TaC (rock salt): the share of Ta replaced by Ti required for a given mean nearest-neighbour distance

It was to be found at which share of Ta replaced by Ti the mean nearest-neighbour distance of TaC (rock salt) comes to 2.1876 Å, within 0.0040 Å. For this, calculations were run with PBE in GPAW. Runs can only be carried out at the following settings: 0, 25, 50, 75 and 100 %.

First, a run at 50 % was made, giving 2.1975 Å.

Too high a value was obtained, and one run does not show which way to go. A second run at 75 % gave 2.1885 Å. This agrees with the target of 2.1876 Å within the tolerance. In total, two runs were made.